Searching crystals of space group P3m1 that contain nitrogen for a chosen Fermi velocity

Among 9 crystals of space group P3m1 that contain nitrogen, one with a Fermi velocity of 3.1 ×10⁵ m/s is sought. The tolerance is 0.1 ×10⁵ m/s. Calculations run one by one with the unnamed plane-wave code and r2SCAN. The volume per atom of every candidate is known from earlier calculations. It is listed below.

```
candidate  volume per atom (Å³)
HfCrCN                   10.178
TiMoN                    12.146
HfMoN                    13.688
HfCuN2                   11.718
VAlAsN                   16.344
ZrCuN2                   11.938
TaVN                     11.974
ZrHfCN                   12.334
TaRuCN                   10.833
```

This search draws on earlier results for crystals of space group P3m1 that contain nitrogen. In those, the Fermi velocity was mostly higher when the volume per atom was larger. The next candidate is chosen accordingly.

The calculation for VAlAsN comes first. Its Fermi velocity is 4.0 ×10⁵ m/s. The target is lower. Hence HfMoN is tried, whose volume per atom is smaller at 13.688 Å³. Its value is 5.8 ×10⁵ m/s. The calculation for HfMoN did not bring the target closer. Clearly the volume per atom does not decide alone. The search continues. Since the value exceeded the target, HfCrCN was chosen for its smaller volume per atom of 10.178 Å³. Its result was 3.1 ×10⁵ m/s. This is the crystal sought. The search stops after three runs.